On the biaxial strain in the (11-20) plane required for a given density in Mn6SnBi (P-6m2)

This page records a search for the biaxial strain in the (11-20) plane that brings the density of Mn6SnBi (P-6m2) to 10.187 g/cm³ (tolerance 0.020 g/cm³), using PET-OMat-S as implemented in UPET 0.3.1. Calculations are available only at -3, -2, -1 and 0 %.

At -2 %, the initial calculation yields 10.109 g/cm³. So far the value is too low. It is known that stretching a crystal usually lowers its density. The search therefore continues with -3 %, and the result is 10.193 g/cm³. The result is within the tolerance, so no further runs are needed. The search required two runs in total.